The question here concerns Al3SbAs2 (I-4m2): what biaxial strain in the (001) plane brings its volume per atom to 26.132 Å³, give or take 0.050 Å³? Calculations with PBE, carried out in VASP 6.6.1, provide the answer. For this question we are restricted to runs at -2, -1, 0, +1 and +2 %.

At 0 %, the initial run gives a value of 25.661 Å³.

The result up to this point is too low. It is known that stretching a crystal usually gives it more volume, so the setting has to be shifted accordingly, and with +2 % the calculation gives 26.166 Å³.

With this result inside the tolerance, the search stops, having taken two runs in total.